The aim was to find the biaxial strain in the (0001) plane for which NaLiTaNbO6 (R3) has a mean nearest-neighbour distance of 1.970 Å, to a tolerance of 0.001 Å. Calculations were carried out with PBEsol in VASP 6.6.1. Runs are available at -0.75, 0, +0.75 and +1.5 % and at no other settings.

The search started at 0 %, where the value obtained was 1.974 Å.

The next setting, -0.75 %, was selected on physical grounds: the value so far was too high, and stretching a crystal usually moves its atoms apart. This run gave 1.970 Å. With this value inside the tolerance, the search was concluded.